This section looks for the biaxial strain in the (0001) plane at which the in-plane stress of Al2AsP (R3m) is -4.4 GPa, within 0.4 GPa. All runs use PBE in VASP 6.6.1. Calculations can be carried out only at the following settings: -2.4, -1.2, +1.2 and +2.4 %.

At -1.2 %, the first run gives -2.1 GPa. It is known that more stretching needs more tensile stress. With the current value too high, the search moves to -2.4 %, and the run returns -4.3 GPa. This meets the target of -4.4 GPa within the tolerance, and no further runs are needed after two runs.